**How to find the share of Cd replaced by Zn that gives Cd4Te2SeS (Pmm2) a wanted shear modulus**

We want to find the share of Cd replaced by Zn at which Cd4Te2SeS (Pmm2) has a shear modulus of 25.11 GPa, allowing 0.50 GPa either way. Each run is a calculation with PBE in VASP. Runs are available at 0, 25, 50, 75 and 100 % and at no other settings.

A first calculation at 50 % yields 18.54 GPa. The value is below the target, but a single run does not show the direction. A second run at 0 % gives 14.36 GPa. The last step took us further from the target, so we try 100 %, on the other side. It gives 25.17 GPa. That result is close enough to 25.11 GPa, and we can stop.